**The defect formation energy of titanium vacancies and the search for a wanted value**

Among 11 titanium vacancies, the task is to identify a crystal whose defect formation energy equals 2.26 eV within 0.20 eV. Each candidate in turn is calculated with PET-OMAD-S in UPET 0.3.1. For each candidate, the outward shift of the neighbours is already known from earlier calculations. These values are listed below.

| candidate | crystal structure | defect | mean outward shift of neighbours (Å) |
|---|---|---|---|
| Zr2TiN3 | I4/mmm | Ti vacancy, cell of 29 atoms | 0.1 |
| Ti2TaNbSi4 | Pmmm | Ti vacancy (next to 8 Si and 4 Ta), cell of 31 atoms | −0.1 |
| Ti2Ta2NbC5 | Cm | Ti vacancy (site 2 of 2), cell of 29 atoms | 0.0 |
| Ti2GeC | P6_3/mmc | Ti vacancy, cell of 31 atoms | 0.1 |
| Ti4Si3Ge | Cmmm | Ti vacancy (site 2 of 5), cell of 31 atoms | −0.1 |
| TiNbRu2 | P4/mmm | Ti vacancy, cell of 31 atoms | 0.0 |
| Ti3Au | Pm-3n | Ti vacancy, cell of 31 atoms | 0.0 |
| ZrTiC2 | R-3m | Ti vacancy, cell of 27 atoms | 0.1 |
| TiRu | CsCl type | Ti vacancy, cell of 31 atoms | 0.0 |
| ZrTi2 | P6/mmm | Ti vacancy, cell of 35 atoms | 0.0 |
| Ti2AlMo | Heusler | Ti vacancy, cell of 31 atoms | −0.1 |

The choice was guided by a trend seen in earlier results for titanium vacancies, namely that a larger outward shift of the neighbours mostly comes with a higher defect formation energy. For the Ti vacancy in ZrTiC2, the first candidate, the defect formation energy is 9.35 eV. The value exceeds the target, and the search therefore moves to a smaller outward shift of the neighbours. For the Ti vacancy in Ti2TaNbSi4, with an outward shift of the neighbours of −0.1 Å, the result is 2.23 eV. This value meets the target within the tolerance, so this crystal is the one being looked for.